Dependence of the bulk modulus of NaF (rock salt) on the share of F replaced by Cl

This section determines the share of F replaced by Cl that brings the bulk modulus of NaF (rock salt) to 30 GPa, to within 1 GPa, using PBE as implemented in VASP 6.6.1. Calculations are available only at the settings 0, 25, 50, 75 and 100 %.

The initial run is made at 100 % and gives 24 GPa. The result of the first run, made at an end of the range, is too low. Only settings on one side are left, and 75 % comes next, giving 26 GPa.

A linear estimate from the last two results places the target near 25 %. The closest setting that can be used is 25 %, and it yields 35 GPa. From the last two runs, a linear estimate puts the target at roughly 53 %. At 50 %, the nearest setting available, the result is 30 GPa. That result is within the tolerance, and the search is complete after four runs.